In this example we have 13 crystals that contain aluminium and want to find one whose band gap is 1.342 eV, within 0.100 eV. The band gap is calculated for one candidate at a time, using PBEsol+D3 in SIESTA. The table below lists the mean nearest-neighbour distance of all candidates, taken from calculations done earlier.

| candidate | mean nearest-neighbour distance (Å) |
|---|---|
| AlInAsP (R3m) | 2.427 |
| Al4Te2SeS (P3m1) | 2.523 |
| AlIn4SbP4 (Cm) | 2.506 |
| Al6SbAs3P2 (Cm) | 2.427 |
| Al5InAs6 (P31m) | 2.471 |
| AlIn2BN4 (I-4) | 1.784 |
| AlN (NiAs type) | 2.038 |
| Al3SbAs2 (I-4m2) | 2.509 |
| InAlN2 (R3m) | 1.950 |
| AlIn4AsP4 (Cm) | 2.483 |
| AlIn4BiP4 (Cm) | 2.515 |
| Ga3AlAs4 (Cm) | 2.454 |
| GaAlN2 (P-4m2) | 1.905 |

For crystals that contain aluminium, earlier results suggest that a larger mean nearest-neighbour distance usually goes together with a smaller band gap. This gives us a useful hint about which candidate to try next. A first calculation for GaAlN2 gives 2.973 eV. The result is too high. Following our rule, we turn to Al6SbAs3P2, which has a larger mean nearest-neighbour distance of 2.427 Å, and obtain 1.395 eV. This crystal therefore meets the target of 1.342 eV within the tolerance, and the search stops after two runs.